### Setting the pressure to obtain a given elastic constant C11 for SrO (rock salt)

Calculations with PBEsol in Quantum ESPRESSO 7.5 locate the pressure at which the elastic constant C11 of SrO (rock salt) comes to 275 GPa, accepting a deviation of 6 GPa. We compute this quantity only at 0, 3, 6, 9 and 12 GPa.

A first calculation at 0 GPa gives 185 GPa. Because the first run sits at an extreme setting and its value falls short of the target, every remaining candidate lies on one side. The next run uses 6 GPa and yields 244 GPa.

A straight line through the last two runs reaches the target at about 9.2 GPa. The nearest available setting, 9 GPa, gives 272 GPa. The result meets the tolerance, and no further runs are needed.